At which strain along [100] under uniaxial stress does the volume per atom of InCd3 (Immm) come to 23.435 Å³, within 0.010 Å³? Calculations with PBE+D3(BJ), run in CP2K 2026.2, are used to settle this. Calculations are limited to a fixed set of settings, namely -1.6, -0.8, 0, +0.8 and +1.6 %.

At 0 %, the starting point, the result is 23.338 Å³. It is known that stretching a crystal usually gives it more volume. With the value so far too low, the workflow continues on the side this indicates and calculates +1.6 %, which yields 23.441 Å³. The value is close enough to the target, and the workflow ends the search at this point. Interpolation between the runs gives about +1.507 % as the setting for exactly 23.435 Å³.